Which of 11 crystals that contain boron has a density of 9.88 g/cm³, within 0.30 g/cm³? The density is calculated with PBE in VASP 6.6.1 for one candidate at a time.

Listed below is the mean atomic mass of every candidate, which is known in advance.

```
candidate  structure  mean atomic mass (u)
TiBO3           R-3c                  21.3
GaInBN3         P3m1                  39.6
GaBPN           P3m1                  31.4
AlBC           P-6m2                  16.6
FeMoB8          C2/m                  23.8
KNa7B4O10         P1                  18.3
Al3GaB2P6         Pm                  29.8
OsBC           P-6m2                  71.0
WMoB4          P-6m2                  53.8
Na4B2O5         C2/c                  17.6
GaInB2N4       P-42m                  32.8
```

Since earlier results for crystals that contain boron show a higher mean atomic mass mostly going with a higher density, the candidates are chosen accordingly.

The search starts with TiBO3, which gives 3.70 g/cm³.

Too low a result calls for a higher mean atomic mass, and WMoB4, with 53.8 u, gives 9.69 g/cm³.

Since this is within the tolerance of the target value, this crystal is the one that was looked for, found after two runs.